## Crystals that contain oxygen screened for a given mean nearest-neighbour distance

We searched 9 crystals that contain oxygen for one with a mean nearest-neighbour distance of 1.952 Å, within 0.030 Å, calculating the mean nearest-neighbour distance of each candidate in turn with PBEsol in VASP. The following table lists the mean atomic mass, already known for each candidate.

| candidate | mean atomic mass (u) |
|---|---|
| Ba2ZnTeO6 (Fm-3m) | 56 |
| TaSbO5 (Pmma) | 55 |
| La2TeSO (I-4m2) | 91 |
| Sn2PbO3 (P2_1/m) | 82 |
| InPO4 (I4_1/amd) | 35 |
| Ca4SbPO (Amm2) | 47 |
| KLiTa2O6 (Cmmm) | 50 |
| SrSnO3 (P4/mbm) | 51 |
| Rb3NbO8 (I-42m) | 40 |

Among crystals that contain oxygen, earlier results indicated that the mean nearest-neighbour distance was mostly larger where the mean atomic mass was higher. The search was guided by this.

The first candidate was Sn2PbO3, whose mean nearest-neighbour distance came out at 2.199 Å.

That was too high, so a crystal with a lower mean atomic mass came next: TaSbO5, whose mean atomic mass was 55 u. It gave 1.939 Å.

With this result close enough to 1.952 Å, the search among the crystals was complete.